The aim here is to find the biaxial strain in the (0001) plane at which the density of Nb3CoAgMo3 (R3) reaches 9.377 g/cm³, within 0.008 g/cm³. The calculations use MACE-MPA-0 in MACE. Calculations were possible only at -0.75, 0, +0.75 and +1.5 %.

Starting with +1.5 %, we get 9.334 g/cm³. The value so far is too low. Since stretching a crystal usually lowers its density, the next setting should lie on the side that corrects this, so we try 0 %, which gives 9.433 g/cm³. A linear estimate from the last two runs puts the target near +0.85 %, so we run at +0.75 %, the closest setting available, and get 9.382 g/cm³. Since the result now agrees with the target within the tolerance, no further runs are needed.